# Reaching a chosen maximum zone-centre phonon frequency without LO shift in YAlO3 (P3m1) by adjusting pressure

For YAlO3 (P3m1), we search for the pressure that yields a maximum zone-centre phonon frequency without LO shift of 730 cm⁻¹, allowing a deviation of 1 cm⁻¹. Each trial is a calculation with PBEsol in VASP. For this question we are restricted to runs at 0, 2, 4 and 6 GPa.

The search opens with a run at 4 GPa, and the result is 721 cm⁻¹. The result is too low, but a single run leaves the direction open. A second calculation at 6 GPa gives 719 cm⁻¹. The last step went the wrong way, so the next run is at 0 GPa, on the other side. It gives 730 cm⁻¹. The result is close enough to the target value of 730 cm⁻¹ to fall within the tolerance, and the search is complete after three runs.

All of the calculations mentioned above appear in the table below, listed in the order in which they were run.

```
pressure (GPa)  max. phonon at Γ, no LO shift (cm⁻¹)
4                                                721
6                                                719
0                                                730
```